Suppose we need the density of NbMoS4 (P-6m2) to be 4.70 g/cm³, within 0.02 g/cm³. Calculations with PBE+D3(BJ) in the unnamed plane-wave code tell us which biaxial strain in the (0001) plane achieves this. Calculations are available only at the following settings: 0, +1.5, +3 and +4.5 %.

At 0 %, the first run gives 4.88 g/cm³. The value so far is too high. Since stretching a crystal usually lowers its density, the next setting to try is +3 %, which gives 4.63 g/cm³. From a linear estimate based on the last two runs, the target should be reached near +2.2 %. The closest setting we can use is +1.5 %, and it yields 4.75 g/cm³. No available setting reaches the target of 4.70 g/cm³ within the tolerance. The neighbouring settings +1.5 % and +3 % give results on either side of the target, but both fall outside it. The closest is +1.5 %, with 4.75 g/cm³. A straight line between the two results would reach the target at about +2.1 %.

It is useful to see these runs side by side, so the table below repeats each of them in the order in which it was made.

```
strain (%),density (g/cm³)
0,4.88
3,4.63
1.5,4.75
```